The aim is to find the pressure at which the volume per atom of AlIn2Cu3O6 (C2/m) reaches 12.48 Å³, to within 0.05 Å³. This is determined from calculations with AM05 in SIESTA 5.4.2. Calculations are available only at 0, 3, 6 and 12 GPa.

At 0 GPa, the first calculation gives 12.59 Å³.

At this stage the result is too high. It is known that pressure lowers the volume per atom, so the search moved to 6 GPa, which gave 12.07 Å³.

The results at 0 GPa and 6 GPa bracket the target. A run at 3 GPa, which lies between them, gives 12.32 Å³.

Neither 0 GPa nor 3 GPa gives a result within the tolerance, although the target, 12.48 Å³, lies between them. The closer of the pair is 0 GPa, at 12.59 Å³. Interpolating linearly between them gives an estimate of about 1.2 GPa.